The task is to find the pressure at which KNaTa2O6 (Amm2) has a minimum direct gap of 4.71 eV, to within 0.01 eV. Calculations with GLLB-SC, run in GPAW, are used for this. All calculations used structures previously relaxed with PBEsol. For this question, the available settings are 0, 2.5, 5, 7.5 and 10 GPa only.

We begin at 0 GPa, which yields 4.67 eV. Since the first run sat at the end of the available range and fell short of the target, the remaining candidates all lie on one side. 5 GPa is taken next and yields 4.76 eV. A straight line through the last two runs reaches the target at about 2.2 GPa. The nearest available setting is 2.5 GPa, which gives 4.71 eV. The target is reached within the tolerance after three runs, and the search ends here.